Aim: among 15 crystals of three elements, find one with a minimum direct gap of 0.649 eV, within 0.100 eV. Candidates are calculated one by one with PBE in VASP. Values of formation energy for the candidates come from earlier calculations and are given below.

| candidate | structure | formation energy (eV/atom) |
|---|---|---|
| Al2In5N7 | R-3m | −0.01 |
| MgPb3Se4 | R-3m | −0.71 |
| TiVO3 | R3c | −2.64 |
| Cs6I4O | R-3c | −1.50 |
| NaBiS2 | I4_1/amd | −0.72 |
| Mg3ZnO4 | P2_1/m | −2.37 |
| BaIF | P4/nmm | −2.97 |
| Mg4ZnO5 | I4/mmm | −2.44 |
| Rb3Au3Sb2 | R-3m | −0.47 |
| Hf3TiS8 | Pmm2 | −1.40 |
| CdPbS2 | Pmn2_1 | −0.51 |
| YScO3 | Pmm2 | −3.28 |
| Si5Ge6Sn | Pm | 0.06 |
| MgZnF4 | P-42_1m | −2.92 |
| Zn2CdTe3 | P3m1 | −0.45 |

Earlier results for crystals of three elements show that those with a higher formation energy mostly have a smaller minimum direct gap. This guides the choice here, though the rule is drawn from crystals of three elements only.

The first candidate is YScO3, with a minimum direct gap of 1.709 eV.

Above the target, so the search moves to a higher formation energy. Mg4ZnO5, with −2.44 eV/atom, gives 3.399 eV.

Mg4ZnO5 does not follow the guide: its result is further off. Formation energy alone does not decide the matter, and the search continues. Since the value is too high, Al2In5N7 is chosen for its higher formation energy of −0.01 eV/atom. Its result is 0.529 eV.

Since the value is too low, Rb3Au3Sb2 is chosen for its lower formation energy of −0.47 eV/atom. Its result is 1.208 eV.

Too high. The next candidate should have a higher formation energy, so Zn2CdTe3 (−0.45 eV/atom) is tried. It gives 0.703 eV.

The crystal matches the target of 0.649 eV, so no further crystals need checking.